The question is which of 12 crystals that contain lithium has an effective hole mass of 0.54 mₑ, within 0.07 mₑ. We calculate the effective hole mass one candidate at a time with PBE in SIESTA. Structural relaxation was done separately and earlier, with PBEsol.

Here is the minimum direct gap of each candidate, taken from earlier calculations:

```
candidate,minimum direct gap (eV)
Na3Li3I2Cl4 (P2/m),3.1
LiTaNbHO6 (R3),3.2
LiNbO3 (C2/m),3.7
LiAlPF (P6_3mc),1.7
CaLi2SiO4 (I-42m),6.0
LiAg3O2 (Ibam),0.8
NaLiB2Br8 (Amm2),4.7
Li2NbBiO6 (R-3),1.7
CsLiTaNbO6 (R3m),2.7
RbLiTaNbO6 (R3m),2.5
NaLiGa2Se4 (C222_1),2.0
LiHf2SbO6 (I-42m),1.8
```

The choice is guided by earlier results for crystals that contain lithium, where a larger minimum direct gap usually came with a larger effective hole mass.

The first candidate is Li2NbBiO6, and its effective hole mass comes out at 2.13 mₑ. Too high. Next is LiAg3O2, whose minimum direct gap is smaller at 0.8 eV, and it gives 0.51 mₑ. This is the crystal we were looking for, so the search stops after two runs.